The question was what biaxial strain in the (0001) plane brings the mean nearest-neighbour distance of LuYN2 (P-3m1) to 2.385 Å, give or take 0.002 Å. I searched for the answer with PET-MAD-S 1.6 in UPET 0.3.1. Any run I do has to be at one of -1.2, 0, +1.2 and +2.4 %, as no other settings are possible.

My first run, at 0 %, gave 2.402 Å. The value so far was too high. Since stretching a crystal usually moves its atoms apart, I knew which side to go to, and the next run at -1.2 % gave 2.385 Å. Close enough to the target, so I stopped here.